**Picking a crystal by band gap among crystals that contain gallium**

Which of 17 crystals that contain gallium has a band gap of 3.6 eV, within 0.2 eV? The band gap is calculated with LDA in Quantum ESPRESSO, one candidate at a time. Structures were not relaxed with the method used here but earlier, with r2SCAN. The mean atomic mass of each candidate is already known and is listed below:

```
candidate    structure  mean atomic mass (u)
GaInAsN            R3m                  68.4
KGaF4            I-4m2                  30.8
MgGa2O4         spinel                  32.5
Ga3B2P4N           R3m                  36.9
Al2GaInP4          R3m                  45.3
AlGa5As2P4        P3m1                  54.1
MnGa2           P4/mmm                  64.8
Nb3Ga2W3           R32                 121.2
Mn5Al4Ga        P4/mmm                  45.2
Al2Ga2PN3           Pm                  33.3
GaSe              Pnnm                  74.3
GaN           wurtzite                  41.9
GaCd2AgSe4       I-42m                  89.8
MgAlGaO4          Imma                  26.4
AlGa4In3As8         Pm                  78.1
MgGaInO4           R3m                  39.0
Mg2AlGa3O8        R-3m                  29.5
```

The choice is guided by earlier results for crystals that contain gallium, where a smaller band gap is mostly found together with a higher mean atomic mass. We start with MgGaInO4. Its band gap comes out as 2.1 eV. That is too low, so the next candidate should have a lower mean atomic mass: MgAlGaO4, with 26.4 u. It gives 4.0 eV. Drawing a straight line through the last two results gives a mean atomic mass of about 29.1 u. The closest remaining candidate is Mg2AlGa3O8, at 29.5 u, which gives 3.5 eV. Here the search ends, since this is the crystal we wanted.